## The minimum optical phonon frequency of crystals of space group R3m that contain nitrogen compared with a target value

We look for a crystal with a minimum optical phonon frequency of 44 cm⁻¹, allowing 5 cm⁻¹, among 12 crystals of space group R3m that contain nitrogen. One candidate at a time is calculated with PET-OMAD-S in UPET 0.3.1.

The following table collects the bulk modulus of the candidates from earlier calculations.

```
candidate	bulk modulus (GPa)
TaNb2V2N5	297.5
Ga5As2PN2	91.2
Al5As2P2N	85.0
HfTi4CN4	251.6
Ga5As2P2N	80.2
Y2Al2GaN5	141.6
Zr3HfC3N	226.3
Si4GeCN8	211.0
In5As2P2N	65.1
Ti2NbN2	218.9
B5P3N2	202.3
Y2ScInN4	173.6
```

For crystals of space group R3m that contain nitrogen, previous results suggest a simple guide: where the bulk modulus is higher, the minimum optical phonon frequency is mostly higher as well. The candidates are picked with this in mind.

1. We begin with Si4GeCN8. Its minimum optical phonon frequency comes out as 162 cm⁻¹.
2. The value is too high. A lower bulk modulus should help, so In5As2P2N (65.1 GPa) is next. Its result is 31 cm⁻¹.
3. A linear estimate through the last two results gives a bulk modulus of about 79.6 GPa. Next is Ga5As2P2N, with 80.2 GPa, the closest among the remaining candidates. The result is 44 cm⁻¹.

This is close enough to 44 cm⁻¹, so this crystal is the answer to the search.